## Searching crystals of space group R3m for a target Debye temperature

The question is which of the 9 crystals of space group R3m reaches a Debye temperature of 626 K within 20 K. Each candidate gets its own calculation with PBE+D3(BJ) in VASP. The volume per atom of each candidate is known from earlier calculations. The table lists it.

```
candidate  volume per atom (Å³)
BiPTe2S                  26.032
As2Te2Se                 25.181
Mg2PBr                   26.464
Al2PN                    14.858
AsPTe2Se                 24.311
Mg2AsBr                  27.901
Mg2AsI                   30.642
GaBP2                    15.596
ZnSiN2                   10.513
```

For crystals of space group R3m, earlier results link volume per atom and Debye temperature. A larger volume per atom usually comes with a lower Debye temperature. The next candidate is chosen on this basis.

The search starts with Mg2AsBr, whose Debye temperature is 204 K.

The result lies below the target. Next is Al2PN, with a smaller volume per atom of 14.858 Å³. It gives 615 K.

This is the crystal that was sought. The search ends.